The target is a work function of 3.674 eV for TiSi (Cmmm), within 0.004 eV. I varied the thickness of a film with (100) faces and calculated each setting with PBEsol in SIESTA. The runs are limited to 5.4, 7.2, 9 and 10.8 Å.

At 9 Å, the first result is 3.653 eV. This is too low. I needed a second point to see the direction. At 10.8 Å I get 3.634 eV. The last step moved the result away from the target. 5.4 Å, on the opposite side, gives 3.722 eV. The target is bracketed by 5.4 Å and 9 Å. A run at 7.2 Å, between the two, gives 3.675 eV. This is close enough to 3.674 eV. The search ends after four runs.